For Cr2Tl (I4/mmm), the biaxial strain in the (001) plane is sought that yields a mean nearest-neighbour distance of 2.5265 Å, with a tolerance of 0.0020 Å. Answers are obtained from PBEsol calculations carried out with the unnamed code. Runs could be performed exclusively at -3, -1.5, 0, +1.5 and +3 %, and no intermediate settings were considered.

A first calculation is made at 0 %, giving 2.5366 Å.

The value obtained so far is too high. Since stretching a crystal usually moves its atoms apart, the next run used −1.5 %, which gave 2.5260 Å.

This value lies within the tolerance, and the search therefore ends after two runs.

An interpolation between the calculated points places exactly 2.5265 Å at about −1.43 %.